### Finding a crystal with a set band gap among crystals of three elements

Using HSE06 in VASP, calculate the band gap of 12 crystals of three elements one by one until one comes to 3.391 eV within 0.100 eV. Table of mean nearest-neighbour distances for the candidates, taken from earlier calculations:

| candidate | mean nearest-neighbour distance (Å) |
|---|---|
| Al3InP4 (Pmm2) | 2.3864 |
| CoSnO3 (R-3) | 2.0363 |
| CsSnI3 (Cmcm) | 3.3337 |
| SnPb5S6 (C2/m) | 2.9463 |
| LuYN2 (P-3m1) | 2.4098 |
| MgSc2O4 (R3m) | 2.0183 |
| MgSnAs2 (I-42d) | 2.6145 |
| MgCdTe2 (P-4m2) | 2.8074 |
| CuSbS2 (Pnma) | 2.3497 |
| AlGa3Ru2 (C2) | 2.5560 |
| ScCuS2 (R-3m) | 2.2530 |
| LiTaO2 (P6_3/mmc) | 2.1138 |

In earlier results for crystals of three elements, a smaller band gap was mostly found together with a larger mean nearest-neighbour distance. This steers the choice.

First candidate: LuYN2, band gap 1.000 eV. Going to a smaller mean nearest-neighbour distance because the value is too low: MgSc2O4, mean nearest-neighbour distance 2.0183 Å, result 4.599 eV. From a linear estimate the target should lie at a mean nearest-neighbour distance of about 2.1497 Å. The nearest candidate still untried is LiTaO2, at 2.1138 Å, which gives 2.726 eV. Linear estimate from the last two results: target near a mean nearest-neighbour distance of 2.0799 Å. Closest remaining candidate is CoSnO3 (2.0363 Å). Result: 2.758 eV. Stopping the search here. Judging by the results and the rule behind the search, the wanted mean nearest-neighbour distance should lie between 2.0183 Å and 2.0363 Å, and there is no untried candidate in that range. Closest so far is CoSnO3 at 2.758 eV, against a target of 3.391 eV.